# Selecting one of the crystals that contain aluminium by elastic constant C44

Among 12 crystals that contain aluminium, I searched for one with an elastic constant C44 within 5.0 GPa of 132.4 GPa, calculating the candidates one at a time with PBEsol in the unnamed plane-wave code. For each candidate, the volume per atom is already known from earlier calculations. I collect these values in the following table.

\begin{tabular}{lr}
\hline
candidate & volume per atom (Å³) \\
\hline
NbAlRh2 (P4/mmm) & 14.248 \\
Al2PtW (P4/mmm) & 14.467 \\
Y3Mg2Al (P-3m1) & 25.022 \\
AlAgHg2Se4 (I-42m) & 26.375 \\
Sc3Al3Ga2Ir (P-62m) & 17.275 \\
Nb2AlN (R-3m) & 13.945 \\
Mg2AlAuTe4 (I-42m) & 31.305 \\
HfZn2Al (P4/mmm) & 15.863 \\
TiAlMo2 (P4/mmm) & 15.361 \\
Sc2Al2As3N (I4/mmm) & 17.150 \\
AlIn5Sb3As3 (P3m1) & 30.381 \\
Sc2AlN3 (P-3m1) & 10.202 \\
\hline
\end{tabular}

I relied on a trend seen in earlier results for crystals that contain aluminium: where the volume per atom is larger, the elastic constant C44 mostly falls. A first run for Sc2AlN3 gives 147.0 GPa. Since the result is too high, the next candidate has a larger volume per atom. I chose NbAlRh2 (14.248 Å³), which gives 133.7 GPa. This meets the target: NbAlRh2 gives 133.7 GPa, after two runs in all.